Tuning the band gap of CdPSe3 (R-3) by biaxial strain in the (0001) plane

This brief looks for the biaxial strain in the (0001) plane at which CdPSe3 (R-3) has a band gap of 1.061 eV, to within 0.020 eV. The calculations use LDA and are run with GPAW with local orbitals. All geometries had been relaxed with r2SCAN+D3(BJ) prior to the calculations reported here. For reference, the available settings are -2, -1, 0, +1 and +2 %, and no others.

Starting at 0 %, the calculation gives 0.962 eV. This is too low. One run does not show which way to go, so a second run is made at +2 %. It gives 0.760 eV. A straight line through the last two runs reaches the target at about -1.0 %. The nearest available setting is -1 %, which gives 1.060 eV. The value is now close enough to 1.061 eV, and the search ends after three runs.

The table below lists every run described above, in the order in which they were made.

| strain (%) | band gap (eV) |
|---|---|
| 0 | 0.962 |
| 2 | 0.760 |
| -1 | 1.060 |